Finding a prescribed ionisation energy within films that contain mercury

We look among 13 films that contain mercury for one with an ionisation energy of 5.12 eV, within 0.03 eV. The candidates are calculated one after the other with r2SCAN, using the unnamed code.

Earlier calculations give the mean nearest-neighbour distance for every candidate, as set out in the following table.

```
candidate,crystal structure,film,mean nearest-neighbour distance (Å)
Mg2CdHgTe4(11-20),P3m1,4.6 Å,2.739
Zn3Hg2Se5(100),Imm2,8.2 Å,2.448
ZnHg2TeS2(100),Imm2,4.3 Å,2.389
Zn3Hg2S5(11-20),R3m,5.9 Å,2.332
Ag2HgSiTe4(100),I-42m,6.3 Å,2.571
ZnCd2Hg2S5(010),Cm,8.1 Å,2.409
HgSO4(100),Pmn2_1,13.1 Å,1.610
CdHgTeS(11-20),R3m,8.7 Å,2.560
Cd3Hg2SeS4(100),I-4m2,6.3 Å,2.512
Cd4HgTe4Se(100),Imm2,6.8 Å,2.729
Hg3TeS2(11-20),P3m1,8.8 Å,2.542
HgTe(110),zinc blende,9.2 Å,2.768
Mg2Zn2HgSe5(100),I-4m2,4.1 Å,2.436
```

Among films that contain mercury, a larger mean nearest-neighbour distance has mostly gone together with a lower ionisation energy in earlier results, and this is used to choose among the candidates.

First, CdHgTeS(11-20) is calculated, giving 5.62 eV. That is too high, so the next candidate is a crystal with a larger mean nearest-neighbour distance: HgTe(110), whose mean nearest-neighbour distance is 2.768 Å. It gives 5.13 eV. That matches the target, 5.12 eV, and the search ends here.